Which share of Li replaced by Na gives LiCl (rock salt) a Debye temperature of 378.12 K, within 5.00 K? Each run is a PET-OMat-S calculation in UPET. Runs are limited to 0, 25, 50, 75 and 100 %.

Initial setting 75 % gives 318.46 K.

This is too low, but one point gives no direction. Trying 50 %, which gives 345.59 K.

From a linear estimate, the target lies at about 20 %. Running the nearest setting, 25 %: 374.80 K.

This meets the target within the tolerance, and no further runs are needed.